Among 16 crystals of three elements, one is sought whose mean nearest-neighbour distance equals 1.567 Å to within 0.040 Å. Candidates are calculated in turn with PBEsol, using Quantum ESPRESSO.

The mean atomic mass is already known for each candidate and is listed below:

\begin{tabular}{lr}
\hline
candidate & mean atomic mass (u) \\
\hline
Al2GaNi2 (P3m1) & 48.21 \\
Al2SbP3 (P3m1) & 44.77 \\
NbWSi4 (P4/mmm) & 64.85 \\
Re3MoO12 (P4/mmm) & 52.91 \\
VSi5C6 (P-4m2) & 21.95 \\
ScInO3 (P6\_3/mmc) & 41.55 \\
HfSiS (P4/nmm) & 79.55 \\
MnCr2As3 (P-3m1) & 63.95 \\
AlGa2N3 (P6\_3mc) & 34.74 \\
Ca4Bi2O (I4/mmm) & 84.90 \\
Co2Rh2Ru (I4/mmm) & 84.95 \\
ZnSiO3 (Amm2) & 28.29 \\
YInPd2 (Heusler) & 104.14 \\
AlCuAg (P3m1) & 66.13 \\
AlCuRu (half-Heusler) & 63.87 \\
AlPO4 (P2\_1) & 20.33 \\
\hline
\end{tabular}

The choice follows a trend seen in earlier results for crystals of three elements, in which a higher mean atomic mass mostly goes with a larger mean nearest-neighbour distance.

1. The first calculation concerns Al2GaNi2, and the result is 2.413 Å.
2. The value lies above the target. The search therefore turns to AlPO4, whose mean atomic mass of 20.33 u is lower, and obtains 1.566 Å.

This value agrees with the target of 1.567 Å within the tolerance, so this crystal is the one sought.